Finding the biaxial strain in the (10-10) plane that gives ScGaInN3 (P3m1) a chosen mean nearest-neighbour distance

The question here is at which biaxial strain in the (10-10) plane the mean nearest-neighbour distance of ScGaInN3 (P3m1) reaches 2.20 Å, to within 0.01 Å. We answer it with PBE calculations in CP2K. The available settings are -2.4, -1.6, -0.8 and 0 %. Any answer therefore has to be one of these values.

A first run at 0 % returns 2.24 Å. The result so far is too high. Since stretching a crystal usually moves its atoms apart, the next setting should lie on the side that corrects this, so we ran −1.6 %, which gave 2.20 Å. This result meets the target within the tolerance, so we stopped the search at this point.